Target: a volume per atom of 14.58 Å³ for TiSiGe (C2/m), with a tolerance of 0.04 Å³. We vary the biaxial strain in the (001) plane and calculate each case with PBEsol in GPAW. The available runs are at -1.2, 0, +1.2 and +2.4 % only.

The first run, at +2.4 %, gives 15.36 Å³.

The value so far is too high. Since stretching a crystal usually gives it more volume, the next setting to try is +1.2 %, and it gives 15.10 Å³.

From the last two runs, a straight line gives about -1.2 %. Closest available is -1.2 %, which gives 14.59 Å³.

That is inside the tolerance. No further runs are needed.